**A target maximum zone-centre phonon frequency without LO shift among crystals that contain silver**

PBE+D3 calculations in CP2K are run on 10 crystals that contain silver, one at a time, until one shows a maximum zone-centre phonon frequency without LO shift of 458 cm⁻¹ within 8 cm⁻¹.

The mean atomic mass of each candidate is known in advance and given below.

| candidate | mean atomic mass (u) |
|---|---|
| Ba2Ag2BiP (P-6m2) | 121.73 |
| LiAg (CsCl type) | 57.41 |
| Cs2InAgBr6 (Fm-3m) | 96.79 |
| Ba2Ag2AsP (P-6m2) | 99.38 |
| LaGa3Ag (I-4m2) | 91.19 |
| Ag2Se (Pn-3m) | 98.24 |
| Al2CuAgS4 (I-4) | 44.20 |
| LaAg (CsCl type) | 123.39 |
| AgInTe2 (I-42d) | 119.47 |
| LiAlAg2 (Heusler) | 62.42 |

The choice follows a trend from earlier results for crystals that contain silver: where the mean atomic mass is higher, the maximum zone-centre phonon frequency without LO shift is mostly lower. The first calculation, for LaAg, gives a maximum zone-centre phonon frequency without LO shift of 93 cm⁻¹. To raise the value, the next choice has a lower mean atomic mass: Al2CuAgS4, with 44.20 u, giving 454 cm⁻¹. This is the crystal the search was looking for. It took two runs.